Target: a Young's modulus of 313.72 GPa, within 10.00 GPa, among 15 crystals of three elements. Each candidate is calculated in turn with PET-OMat-S+D3(BJ) in UPET 0.3.1.

For each candidate, the mean nearest-neighbour distance is already known from earlier calculations:

| candidate | structure | mean nearest-neighbour distance (Å) |
|---|---|---|
| SrMgSe2 | R-3m | 2.85 |
| Al4Sb3As | P-43m | 2.56 |
| ScInN2 | C2/m | 2.25 |
| GaInS2 | P3m1 | 2.44 |
| ScAlN2 | Pmmn | 2.07 |
| SiGe5N8 | R-3m | 1.91 |
| In2AsP | R3m | 2.58 |
| W2TeSe3 | Pmc2_1 | 2.57 |
| Sc2InN3 | I4/mmm | 2.22 |
| Hg5Te4Se | I-4 | 2.76 |
| TiSi5N8 | I-4 | 1.75 |
| Rb2ICl | P4/mmm | 3.56 |
| Ga5InSe6 | Cm | 2.48 |
| Si3SnC4 | P-43m | 1.94 |
| GaCuI4 | C2/m | 2.75 |

For crystals of three elements, earlier results link a larger mean nearest-neighbour distance to a lower Young's modulus in most cases. The choice of candidates follows that trend.

A first calculation for SrMgSe2 returns 77.38 GPa.

Next, ScAlN2, picked for its smaller mean nearest-neighbour distance of 2.07 Å because the last value was too low. It returns 394.20 GPa.

The next choice follows a straight line through the last two results, which reaches the target at a mean nearest-neighbour distance near 2.27 Å. Nearest remaining is ScInN2 (2.25 Å), with 281.53 GPa.

Drawing a straight line through the last two points places the target near a mean nearest-neighbour distance of 2.20 Å. Sc2InN3 (2.22 Å) is nearest among those left and gives 309.99 GPa.

This is the crystal the search was looking for, so it ends here.